Among 13 crystals of space group Imma that contain sulfur, we want one with a mean nearest-neighbour distance of 2.426 Å, accepting a deviation of up to 0.020 Å. The candidates are run one by one with PBEsol in GPAW. For each candidate we already know the mean atomic mass, as shown below.

```
candidate  mean atomic mass (u)
ZrHfSi2S2                    65
Sn4Se3S                      93
CrCuSnS4                     52
MoS3                         48
PdReS4                       70
PdSnS2                       72
Pb4Se3S                     137
TiSnS4                       49
MoGeS4                       49
ZrSeS                        67
SnSeS                        77
MoSnS4                       57
LiTaGaS4                     55
```

A useful guide comes from earlier results for crystals of space group Imma that contain sulfur: where the mean atomic mass is higher, the mean nearest-neighbour distance is mostly larger as well.

Our first calculation was for Pb4Se3S. Its mean nearest-neighbour distance is 2.990 Å. The target lies lower, so we went to a crystal with a lower mean atomic mass: SnSeS, at 77 u, which gives 2.621 Å. Since the value is too high, we picked LiTaGaS4, which has a lower mean atomic mass of 55 u. The result is 2.397 Å. A linear estimate from the two most recent results gives a mean atomic mass of about 58 u. The nearest remaining crystal is MoSnS4, with 57 u, and it gives 2.427 Å. This crystal meets the target within the tolerance, so no further candidates were needed after four runs.